Search for the biaxial strain in the (001) plane that brings the volume per atom of Zn3BiP (Pmm2) to 21.964 Å³, within 0.020 Å³, using WC calculations in SIESTA. We are restricted to 0, +0.8, +1.6 and +2.4 %. Any other setting cannot be run.

Starting at 0 % gives 21.733 Å³.
The result is too low, and stretching a crystal usually gives it more volume. Moved to +0.8 % accordingly, which gives 21.852 Å³.
From a linear estimate the target lies at about +1.55 %. The run at +1.6 %, as near as is available, gives 21.961 Å³.
This is close enough to 21.964 Å³, so the search ends here, after three runs.